This search looks among 13 crystals that contain selenium for a maximum zone-centre phonon frequency without LO shift of 190.12 cm⁻¹ within 5.00 cm⁻¹. Candidates are taken one by one, and each is calculated with PBE in VASP.

For each candidate, the mean nearest-neighbour distance is available from earlier calculations:

| candidate | structure | mean nearest-neighbour distance (Å) |
|---|---|---|
| Zn2Be2SeS3 | P3m1 | 2.21 |
| RuTeSe | Pmn2_1 | 2.55 |
| CaY2Se4 | spinel | 2.84 |
| MgZn2Se3 | P3m1 | 2.50 |
| Zn4TeSeS2 | P3m1 | 2.43 |
| ZrHfSe4 | P-4m2 | 2.69 |
| TaTl3Se4 | I-43m | 2.75 |
| Ag2Se | I4/mmm | 2.79 |
| MgZnSe2 | R3m | 2.51 |
| Zn3HgSe4 | P3m1 | 2.51 |
| Sn3Se2S | P-3m1 | 2.98 |
| BaNaAgSnSe4 | C2 | 2.74 |
| CsAuSe | Cmcm | 2.86 |

For crystals that contain selenium, earlier results suggest that the maximum zone-centre phonon frequency without LO shift is mostly lower where the mean nearest-neighbour distance is larger. We use this as a guide.

1. The search begins with RuTeSe, for which the maximum zone-centre phonon frequency without LO shift is 246.25 cm⁻¹.
2. Since the result is above the target, the next candidate should have a larger mean nearest-neighbour distance. We choose ZrHfSe4 (2.69 Å), which gives 225.31 cm⁻¹.
3. From a straight line through the two most recent results, the target corresponds to a mean nearest-neighbour distance of about 2.93 Å. The closest remaining crystal is Sn3Se2S (2.98 Å), with a result of 192.53 cm⁻¹.

This crystal meets the target within the tolerance, and no further candidates need to be checked.